**Which biaxial strain in the (0001) plane gives Mg7Te6Se (R-3m) the volume per atom we want?**

For Mg7Te6Se (R-3m), which biaxial strain in the (0001) plane gives a volume per atom of 25.0 Å³, within 0.1 Å³? I find out by running PET-OMat-S+D3(BJ) calculations in UPET 0.3.1. Keep in mind that the calculations cover just -1.2, 0, +1.2 and +2.4 %. Values in between were not computed.

The first calculation is at +2.4 %. It gives 25.4 Å³.

The current result is too high. I use the fact that stretching a crystal usually gives it more volume to choose the side, and run 0 %. The result is 24.6 Å³.

I fit a straight line to the last two runs and read off about +1.2 %. The run at +1.2 %, the nearest available setting, gives 25.0 Å³.

This is within the tolerance of the target, so I stop here after three runs.